### Log: Fermi velocity of Ta (bcc) as a function of strain along [110] under uniaxial stress

Question for this entry: at which strain along [110] under uniaxial stress does the Fermi velocity of Ta (bcc) come to 5.92 ×10⁵ m/s (within 0.01 ×10⁵ m/s)? I answer it with PBEsol runs in Quantum ESPRESSO 7.5. The crystal structures had been relaxed with r2SCAN before these calculations. For this, I am restricted to runs at 0, +0.8, +1.6 and +2.4 %.

I started at +1.6 % and got 5.87 ×10⁵ m/s. That is too low, and one run does not tell me which way to go, so I made a second run at +2.4 %. It gives 5.80 ×10⁵ m/s. The linear estimate from the last two runs is about +1.03 %. I used +0.8 %, the closest setting, and got 5.92 ×10⁵ m/s. Close enough to 5.92 ×10⁵ m/s. Search done.